Goal: a lattice parameter c of 30.623 Å for Al2Ga3Sb5 (I-4m2), within 0.010 Å, by choice of share of Sb replaced by Bi. The runs are done with PET-OMAD-S in UPET 0.3.1. Only the settings 0, 4, 10 and 20 % are available for runs.

A first run at 10 % returns 30.725 Å. Too high, but a single point does not tell the direction. The second run, at 20 %, gives 30.869 Å.

The last two runs define a line that meets the target near 2.9 %. Running at 4 %, the nearest setting, gives 30.663 Å. Fitting a straight line to the last two results puts the target near 0.9 %. The run at 0 %, the nearest setting, gives 30.629 Å. The value is close enough to the target, so the search ends after four runs.